The biaxial strain in the (0001) plane is varied until the volume per atom of ZrMoN2 (P-6m2) equals 11.653 Å³ to within 0.030 Å³. Each run is a calculation with PBE in CP2K. Runs can be carried out at 0, +1, +2 and +3 % only.

The first run, at 0 %, gives 11.311 Å³. With the value too low, the relation that stretching a crystal usually gives it more volume determines the side on which to continue. The run at +2 % returns 11.644 Å³. The run at +2 % gives 11.644 Å³, which satisfies the target of 11.653 Å³. The search is complete after two runs.